Which of 11 crystals of space group P-6m2 that contain sulfur has an effective electron mass of 0.649 mₑ, within 0.020 mₑ? The effective electron mass is calculated for one candidate at a time, with r2SCAN in VASP. The following table lists the candidates together with their minimum direct gap, taken from earlier calculations.

```json
[
  {"candidate": "AlGaIn2S6", "minimum direct gap (eV)": 0.77},
  {"candidate": "Ba2Na2CS", "minimum direct gap (eV)": 0.65},
  {"candidate": "La2BeSb2S", "minimum direct gap (eV)": 0.76},
  {"candidate": "Ca3SeS2", "minimum direct gap (eV)": 3.01},
  {"candidate": "SrLi4CS", "minimum direct gap (eV)": 1.34},
  {"candidate": "Y2GaInS6", "minimum direct gap (eV)": 0.74},
  {"candidate": "Y2Te2S", "minimum direct gap (eV)": 1.84},
  {"candidate": "Al2GaInS6", "minimum direct gap (eV)": 0.71},
  {"candidate": "Lu2BeP2S", "minimum direct gap (eV)": 1.74},
  {"candidate": "Sc2BeP2S", "minimum direct gap (eV)": 1.47},
  {"candidate": "Y2BeP2S", "minimum direct gap (eV)": 1.74}
]
```

Earlier results for crystals of space group P-6m2 that contain sulfur show that those with a larger minimum direct gap mostly have a larger effective electron mass. This was used to guide the choice of candidates.

First, AlGaIn2S6 is calculated, giving an effective electron mass of 0.148 mₑ. With the result too low, Y2Te2S is taken next, as its minimum direct gap of 1.84 eV is larger. It gives 0.811 mₑ. The straight line through the two latest results indicates a minimum direct gap of about 1.58 eV. Among those left, Sc2BeP2S, at 1.47 eV, is nearest. It yields 0.639 mₑ. The target of 0.649 mₑ is matched within the tolerance by this crystal, and the search was closed after three runs.